# Finding among crystals of space group I4/mmm a crystal with a given density

Which of 11 crystals of space group I4/mmm has a density of 6.5 g/cm³, within 0.2 g/cm³? The density is calculated for one candidate at a time with SevenNet-l3i5 in SevenNet. The candidates are listed below together with their mean atomic mass, which does not need to be calculated.

```
candidate	mean atomic mass (u)
LaCo2C2	56.16
Lu2MgO4	62.61
Cr2Ga	57.91
Al3Cu	36.12
BaZn2As2	83.59
SrLi2Ta2Te7	113.05
Gd2TeO2	94.82
Mg2InPO2	37.73
Co2NiSi6	38.34
Co5Ni4	58.83
Mg5Zn2O7	26.02
```

Previous results for crystals of space group I4/mmm point to a common trend, in which candidates with a higher mean atomic mass mostly have a higher density. This trend is used to pick the next candidate.

Starting with Co5Ni4, the calculated density is 9.1 g/cm³. The result is above the target. The search therefore moves to a crystal with a lower mean atomic mass, Mg5Zn2O7 (26.02 u), which gives 4.4 g/cm³. By a straight line through the two latest results, the target lies near a mean atomic mass of 40.68 u. So next is Co2NiSi6, at 38.34 u: 4.9 g/cm³. Since the value is too low, a candidate with a higher mean atomic mass is chosen next. This is Cr2Ga, whose mean atomic mass is 57.91 u, and its result is 7.6 g/cm³. From the last two points, a straight line predicts a mean atomic mass of roughly 49.94 u. The nearest remaining crystal is LaCo2C2, with 56.16 u. It yields 7.4 g/cm³. The search ends here without a match. Judging by the results so far and the rule that guided the search, the wanted crystal should have a mean atomic mass between 38.34 u and 56.16 u, yet none of the untried candidates falls in that range. The closest result came from LaCo2C2, at 7.4 g/cm³.